### Which of the crystals of space group I4/mmm meets the density requirement

Out of 8 crystals of space group I4/mmm, one with a density of 14.70 g/cm³ is wanted, within 0.07 g/cm³. The density of each candidate is calculated separately, with MACE-MPA-0 in MACE. Below is a table of the candidates and their known mean atomic mass.

```json
[
  {"candidate": "Ba2HfO4", "mean atomic mass (u)": 73.9},
  {"candidate": "CsFe2As2", "mean atomic mass (u)": 78.9},
  {"candidate": "Ba2GeO4", "mean atomic mass (u)": 58.8},
  {"candidate": "Y2Al5In", "mean atomic mass (u)": 53.4},
  {"candidate": "BaNi2As2", "mean atomic mass (u)": 80.9},
  {"candidate": "Sr2MoO4", "mean atomic mass (u)": 47.9},
  {"candidate": "Ta2WC3", "mean atomic mass (u)": 97.0},
  {"candidate": "La2AsO2", "mean atomic mass (u)": 76.9}
]
```

For crystals of space group I4/mmm, earlier results indicate that the density is mostly higher where the mean atomic mass is higher. The choice of candidates follows this trend.

The first candidate is Ba2HfO4, and its density comes out at 7.15 g/cm³. The result is below the target. We therefore move to a crystal with a higher mean atomic mass, namely Ta2WC3 (97.0 u), which gives 14.71 g/cm³. With this result, the search for a crystal near 14.70 g/cm³ is complete.